## Locating a crystal with a given Young's modulus among crystals that contain nitrogen

Using MACE with MACE-MPA-0, we calculate the Young's modulus of 13 crystals that contain nitrogen, one at a time, looking for a value of 64.49 GPa within 10.00 GPa. For each candidate the formation energy is known from earlier work, and the values are shown below.

| candidate | formation energy (eV/atom) |
|---|---|
| La3YN (Pm-3m) | −0.520 |
| Zr2Nb3Si2N3 (Cm) | −0.893 |
| Zn3WN4 (Pmc2_1) | −0.165 |
| Hf2Ti2C3N (R-3m) | −1.122 |
| Sc2AlGaN4 (I-4) | −1.241 |
| Nb2SiN3 (P-3m1) | −0.707 |
| InPb2N (P6_3/mmc) | 0.370 |
| Zr4HfWN6 (Pm) | −1.479 |
| RbTaCuN2 (P-4m2) | −0.321 |
| Zr3NbW2N6 (Cm) | −0.918 |
| TaNbN2 (P321) | −1.003 |
| NbN (rock salt) | −0.929 |
| Zr2NbCN2 (I4mm) | −1.276 |

For crystals that contain nitrogen, previous calculations suggest that as the formation energy rises, the Young's modulus tends to fall. We choose the next candidate on that basis.

First, Zr3NbW2N6 is calculated, giving a Young's modulus of 265.37 GPa.

The value lies above the target, and the next choice is therefore RbTaCuN2, with a higher formation energy of −0.321 eV/atom. Its result is 44.13 GPa.

A straight line through the last two results puts the target at a formation energy of about −0.376 eV/atom. Of the remaining candidates, La3YN comes nearest (−0.520 eV/atom), and it gives 70.55 GPa.

That is within the tolerance, so the search ends here after three runs.